**Volume per atom of Al2SbAs (R3m) as a function of share of As replaced by P**

This entry tracks a search over share of As replaced by P for Al2SbAs (R3m). The target is a volume per atom of 26.3 Å³ within 0.1 Å³, and each run uses PET-OMat-S in UPET 0.3.1. Available settings for the runs: 0, 33.3, 66.7 and 100 %, and no others.

Run 1, at 66.7 %, comes out at 25.8 Å³. This falls short of the target, but a single result does not fix the direction, so the second calculation is placed at 0 %. It comes out at 26.8 Å³. The target should fall at about 33 %, going by a straight line through the last two runs. 33.3 % is the nearest available choice and gives 26.3 Å³. This meets the tolerance. Search finished.

All runs described above are listed below in the order they were made.

```
share replaced (%),volume per atom (Å³)
66.7,25.8
0,26.8
33.3,26.3
```